We look for the strain along [1-100] under uniaxial stress at which TiS (NiAs type) has a mean nearest-neighbour distance of 2.4360 Å. A deviation of up to 0.0010 Å is accepted. Each run is a PBEsol calculation with CP2K 2026.2. Runs are only possible at -3.6, -2.4, -1.2 and 0 %.

We start at 0 %. The result is 2.4512 Å. The last result is too high. The relevant physics is that stretching a crystal usually moves its atoms apart. -1.2 % lies on the side this suggests. Its result is 2.4437 Å. A straight line through the last two runs reaches the target at about -2.4 %. The nearest available setting is -2.4 %, which gives 2.4364 Å. That is within the tolerance of the target. The search ends here.